The question was at which volume per atom Ni (diamond) would have a pressure of -11.1 GPa, to within 1.0 GPa. Calculations with LDA in the unnamed code were used to answer it. Because runs were possible at 13.231, 15.035, 16.238 and 16.84 Å³ only, the search was restricted to this set of settings.

A first run was made at 15.035 Å³. It gave 0.0 GPa.

At this point the value was too high. From physics, a smaller volume means a higher pressure. Following this, 16.84 Å³ was run next and gave -10.4 GPa. This met the target of -11.1 GPa within the tolerance, so the search was complete.